# Screening films with (11-20) faces by their electron affinity

In this example we ask which of 9 films with (11-20) faces has an electron affinity of 3.337 eV, within 0.040 eV. The electron affinity is calculated for one candidate at a time, using r2SCAN+D3(BJ)-ATM in the unnamed code. All structures had been relaxed beforehand, using PBE. The following table gives the band gap for every candidate. These values were obtained in earlier calculations.

```
candidate            crystal structure             film  band gap (eV)
AlIn4Sb3N2(11-20)                  R3m            6.2 Å           0.15
Ge3Sn(11-20)                       R3m  6.4 Å, H-capped           1.17
AlInAs2(11-20)                     R3m            8.4 Å           1.55
ZnHg2SeS2(11-20)                  P3m1            4.2 Å           1.83
Ga5As4P(11-20)                     R3m            6.0 Å           0.60
MgZn3Se2S2(11-20)                 P3m1            6.0 Å           2.90
Zn2Hg3Te3Se2(11-20)                R3m            8.9 Å           1.17
CsKPtBr3Cl3(11-20)                 R3m            3.7 Å           2.31
Al2Ga3AsP4(11-20)                  R3m            5.9 Å           0.75
```

Earlier results for films with (11-20) faces show that those with a larger band gap mostly have a smaller electron affinity. We use this trend to guide our choice. A first calculation is made for Al2Ga3AsP4(11-20). The result is 4.967 eV. The result exceeds the target. Following the rule of thumb, we move to a larger band gap and calculate CsKPtBr3Cl3(11-20), whose band gap is 2.31 eV. The result is 4.528 eV. This is too high, so we next choose a crystal with a larger band gap: MgZn3Se2S2(11-20), whose band gap is 2.90 eV. It gives 3.327 eV. Its value matches the target of 3.337 eV within the tolerance, so this crystal is the one we sought.